This search looks for the strain along [0001] under uniaxial stress that gives SiSn2C (P3m1) a mean nearest-neighbour distance of 2.329 Å. The tolerance is 0.001 Å. Each run uses PET-OMat-S in UPET. The search is limited to -1.2, 0, +1.2 and +2.4 %. Runs cannot be made at any other setting.

The opening run uses 0 %. It yields 2.336 Å.

So far the result is too high. Since stretching a crystal usually moves its atoms apart, the search moves to -1.2 %. That run gives 2.329 Å. This is within the tolerance. The search ends.